This part searches for a value of the biaxial strain in the (100) plane that brings the minimum direct gap of NbInPb2O6 (Amm2) to 2.77 eV. Results within 0.01 eV count as a match. The method is LDA, and the program is PySCF. The crystal structures had been relaxed with PBE before these calculations. The set of possible settings is -2, -1, 0, +1 and +2 %, and no others can be run.

A first run is made at 0 %. It gives 2.69 eV.

This value is too low. One run does not show which way to go. So a second run is made at +2 %. It gives 2.61 eV.

A straight line through the last two runs reaches the target at about -2.0 %. The nearest available setting is -2 %. It gives 2.79 eV.

The runs at -2 % and 0 % enclose the target. The setting -1 % lies between them. There the result is 2.73 eV.

No setting meets the target of 2.77 eV. It falls between the results for -2 % and -1 %, which are neighbours. Both results miss the tolerance. The best choice is -2 %, which gives 2.79 eV. Linear interpolation puts the target at about -1.7 %.